# Targeting a prescribed density of GeO2 (Pbcn) via the share of Ge replaced by Si

Objective: the share of Ge replaced by Si at which GeO2 (Pbcn) has a density of 6.3 g/cm³, to within 0.1 g/cm³. Method: PBEsol as implemented in VASP 6.6.1. Calculations are available only at the following settings: 0, 25, 50, 75 and 100 %.

The search starts at 50 %, giving 5.4 g/cm³.

The result is below the target. A single run does not indicate the direction, so 0 % is tested next, giving 6.3 g/cm³. This meets the target of 6.3 g/cm³ within tolerance, and the search stops.